### Finding the share of Ti replaced by Nb that gives Ti3Co4Ag (C2/m) a chosen lattice parameter b

The question is which share of Ti replaced by Nb gives Ti3Co4Ag (C2/m) a lattice parameter b of 4.303 Å, with a tolerance of 0.007 Å. Runs with PET-OMat-S in UPET 0.3.1 settle it. The calculations cover only the settings 0, 33.3, 66.7, 83.3 and 100 %.

The first run, at 100 %, gives 4.346 Å. An extreme setting starts the search, and its result exceeds the target. This leaves candidates on one side only. Among them, 83.3 % comes next and gives 4.323 Å. A linear estimate from the last two runs places the target near 69 %. We run at 66.7 %, the closest available setting, and obtain 4.300 Å. Here the result reaches the target of 4.303 Å within the tolerance, and the search ends.